# Locating a target volume per atom for Si6GeSn (R3m) by scanning the biaxial strain in the (0001) plane

At which biaxial strain in the (0001) plane does Si6GeSn (R3m) attain a volume per atom of 24.304 Å³, within 0.060 Å³? GFN1-xTB calculations in tblite 0.8.0 address this. The accessible settings are limited to 0, +1.2, +2.4 and +3.6 %.

Initially, at +1.2 %, the value is 23.574 Å³.

At this stage the result is too low. It is known that stretching a crystal usually gives it more volume. The search therefore moves to +2.4 %, which yields 23.948 Å³.

Next comes +3.6 %, the setting closest to the linear estimate of about +3.5 %. It gives 24.339 Å³.

Since this matches the target of 24.304 Å³ within the tolerance, no further runs are needed.

Below, the runs appear in the order in which they were made.

```
strain (%)  volume per atom (Å³)
1.2                       23.574
2.4                       23.948
3.6                       24.339
```